The question was at which biaxial strain in the (001) plane the volume per atom of Mo (bcc) would reach 15.748 Å³, within 0.020 Å³, and we answered it with MEAM calculations in LAMMPS. Only the settings 0, +0.8, +1.6 and +2.4 % are admissible for the calculations.

We opened with a run at 0 %. It returned 15.577 Å³. At this point the value was too low. We knew that stretching a crystal usually gives it more volume, so we moved to +1.6 %, which gave 15.902 Å³.

The linear estimate from the last two runs put the target at about +0.84 %, so we went to +0.8 %, the nearest available setting. That gave 15.741 Å³. That fell inside the tolerance, and we were done after three runs.